This memo describes a search among 10 crystals that contain manganese for one with a density of 6.17 g/cm³, within 0.30 g/cm³. Candidates are calculated one by one with MACE-MPA-0 in MACE 0.3.16. Each candidate is listed below together with its known mean atomic mass.

```
candidate	structure	mean atomic mass (u)
MnIn2O4	spinel	50
ScMn6Ge6	P6/mmm	62
Li3LaMn2	P6/mmm	45
MnFe2CoNi8	P4/mmm	58
TiMnS4	P2_1/c	39
Mn3In2Re3C2	P-4m2	98
Ba2TiMnSb4	I-4m2	108
V5Mn5Si6	P31m	44
MnPdPtRu	Pmmm	114
MnSbO3	R3m	45
```

Previous results for crystals that contain manganese suggest that a higher mean atomic mass is mostly accompanied by a higher density. The next candidate is chosen on this basis.

The search begins with MnSbO3. Its density is calculated as 5.62 g/cm³.

The result lies below the target, so MnFe2CoNi8 is taken next because of its higher mean atomic mass of 58 u. It gives 8.56 g/cm³.

The result lies above the target, so MnIn2O4 is taken next because of its lower mean atomic mass of 50 u. It gives 6.02 g/cm³.

The search is therefore complete, with this crystal as the result after three runs.